The longitudinal speed of sound of crystals that contain caesium and the search for a target value

This section identifies which of 15 crystals that contain caesium has a longitudinal speed of sound of 3.036 km/s, within 0.050 km/s. We calculated candidates one by one with PBEsol in VASP. The mean atomic mass of each candidate is known and given in the table.

```
candidate,mean atomic mass (u)
CsCdP3O6 (R3),39
Cs5Sr2Sb3 (I4/mmm),121
Cs2Rb2Br2O (I4/mmm),88
CsRb2I3 (P-3m1),114
CsRb2Cl3 (P-3m1),68
Cs2BrCl (Heusler),95
Cs2RbI3 (P-3m1),122
Cs2AgSbCl6 (Fm-3m),71
CsLiO (Cmcm),52
Cs2HgS (Heusler),125
CsRbLiInCl6 (F-43m),55
CsSnI2Br (P4/mmm),117
CsRbPtCl6 (F-43m),70
CsKCdSe2 (P-4m2),88
Cs2InAgBrCl5 (I4mm),75
```

We guided the choice by a trend seen in earlier results for crystals that contain caesium. Those with a higher mean atomic mass mostly show a lower longitudinal speed of sound.

CsRbPtCl6 was calculated first. It gives 2.318 km/s. The result falls short of the target. CsCdP3O6, with its lower mean atomic mass of 39 u, gives 4.193 km/s. A straight line through the last two results points to a mean atomic mass near 58 u. The nearest candidate left is CsRbLiInCl6 (55 u), and it gives 3.468 km/s. A straight line through the last two results puts the target at a mean atomic mass of about 65 u. Of the remaining candidates, CsRb2Cl3 comes nearest (68 u). It gives 3.034 km/s. This crystal meets the target of 3.036 km/s, and the search ends.